Among 10 crystals of space group Pm-3m, we seek one with a volume per atom of 15.03 Å³ to within 0.70 Å³, calculating the volume per atom with PBE in the unnamed code for one candidate at a time.

The mean atomic mass, already known for every candidate, is listed below.

```
candidate	mean atomic mass (u)
Fe4N	47.48
IrRu3Si	104.70
Ga4O3	46.70
Mg3Cd2Te3	85.07
Sc4Ta	72.15
Zn3GeN	56.56
Ti4C	40.70
Zn2Ge3	69.73
Pb4O	168.96
F	19.00
```

Earlier results for crystals of space group Pm-3m indicate that those with a higher mean atomic mass mostly also have a larger volume per atom, and this trend guides the choice of candidates. F is calculated first and gives 10.56 Å³. Since the result lies below the target, the next candidate should have a higher mean atomic mass. The choice is Ga4O3 (46.70 u), giving 14.03 Å³. The last two results, joined by a straight line, point to a mean atomic mass of about 54.68 u. Among the candidates left, Zn3GeN is nearest, with 56.56 u, and gives 14.70 Å³. This crystal thus satisfies the target, and the search ends after three runs in total.